Which biaxial strain in the (100) plane brings the strain normal to the plane of YScGa4N6 (Cm) to 1.543 %, within 0.200 %? r2SCAN calculations in VASP are made at several settings to find out. The available settings are limited to -1.6, -0.8, +0.8 and +1.6 %.

Starting at −0.8 % gives a value of 0.801 %. It is known that a crystal that is stretched in a plane usually gets thinner across it. The value so far being too low, −1.6 % was chosen next and gave 1.596 %. The target of 1.543 % is met within the tolerance, and the search is complete.